For IrGe4 (P3_121), the question is which pressure gives a density of 9.61 g/cm³ within 0.04 g/cm³. It is answered with PBEsol calculations, run in the unnamed plane-wave code. For this question the available settings are -1, 0, 0.7, 1.5, 3, 5, 7.5 and 10 GPa. No other values can be computed.

The first run, at 0.7 GPa, gives 9.33 g/cm³. It is known that pressure raises the density. As the value obtained so far is too low, the search moves to 5 GPa, and the result there is 9.62 g/cm³. This is within the tolerance of the target, so the search ends after two runs. An interpolation between the runs places the exact value of 9.61 g/cm³ at about 4.852 GPa.